Which biaxial strain in the (0001) plane gives Li3LaBi2 (P-3m1) a strain normal to the plane of 0.54 %, within 0.10 %? To find out, we calculate the strain normal to the plane with PBEsol in the unnamed plane-wave code at several settings. Only the settings -2, -1, +1 and +2 % are open to calculation, and no values in between can be tried.

At +2 %, the starting point, the result is -1.07 %. So far the value is too low. Physics gives a clear hint here: a crystal that is stretched in a plane usually gets thinner across it. Following that hint, we move to -1 % and obtain 0.54 %. That is close enough to the target of 0.54 %, so we stop.